# Matching a wanted change in volume per atom among chlorine-doped crystals

Here the aim is to find, among 10 chlorine-doped crystals, one with a change in volume per atom of 4.16 %, within 0.10 %. The calculations use r2SCAN in the unnamed code and cover one candidate at a time. The following table collects known values. It lists the distance to the site's neighbours of each candidate, as found in earlier calculations.

\begin{tabular}{lrrr}
\hline
candidate & crystal structure & defect & mean distance to neighbours (Å) \\
\hline
KNbO3 & Amm2 & Cl-doped, cell of 40 atoms & 2.51 \\
HfWO4 & Pc & Cl-doped, cell of 24 atoms & 2.50 \\
LaMo6S8 & R-3 & Cl-doped, cell of 30 atoms & 2.60 \\
Al2O3 & R-3c & Cl-doped, cell of 40 atoms & 2.22 \\
GaN & zinc blende & Cl-doped, cell of 32 atoms & 2.47 \\
MgZn5O6 & P3m1 & Cl-doped, cell of 36 atoms & 2.43 \\
ZrO2 & I4\_1/amd & Cl-doped, cell of 30 atoms & 2.54 \\
Sc2O3 & C2/m & Cl-doped, cell of 30 atoms & 2.52 \\
GeO2 & P4\_2/mnm & Cl-doped, cell of 24 atoms & 2.28 \\
LaGaS2O & Pbcm & Cl-doped, cell of 40 atoms & 2.57 \\
\hline
\end{tabular}

Among chlorine-doped crystals, the distance to the site's neighbours and the change in volume per atom mostly move in opposite directions. So a larger distance to the site's neighbours points to a smaller change in volume per atom. This guides the next choice.

The search begins with Cl-doped KNbO3, which gives 2.75 %.

The value is too low. So the search moves to a smaller distance to the site's neighbours. The next candidate is Cl-doped GaN (2.47 Å), which gives 5.63 %.

On a straight line through the last two points, the target lies at a distance to the site's neighbours of about 2.49 Å. Cl-doped HfWO4, with 2.50 Å, is nearest among those left. Its result is 4.14 %.

This crystal is the one sought. The search took three runs.